Which of 10 crystals of space group P4/mmm has an elastic constant C33 of 202.14 GPa, within 10.00 GPa? I calculated the elastic constant C33 with PBEsol in Quantum ESPRESSO 7.5, one candidate at a time.

Values of the mean nearest-neighbour distance from earlier calculations are available for all candidates. They are listed here.

| candidate | mean nearest-neighbour distance (Å) |
|---|---|
| NbCo2Rh | 2.5962 |
| YScAs2 | 2.7952 |
| AlCuRh2 | 2.5531 |
| Ca2SbF | 2.6004 |
| YScN2 | 2.3366 |
| Hg2SeS | 2.7846 |
| Ca2ZrTiO6 | 2.1189 |
| AlCuIr2 | 2.5663 |
| ZrMoCN | 2.2049 |
| Al2NiRh | 2.5135 |

For crystals of space group P4/mmm, earlier results indicate that a larger mean nearest-neighbour distance mostly goes with a smaller value of elastic constant C33, and I chose the candidates with this in mind.

1. The first candidate is ZrMoCN, and its elastic constant C33 comes out as 560.36 GPa.
2. Too high, so I looked for a larger mean nearest-neighbour distance and took YScAs2 (2.7952 Å). The result is 205.58 GPa.

I stopped at YScAs2, which gives 205.58 GPa and so meets the target.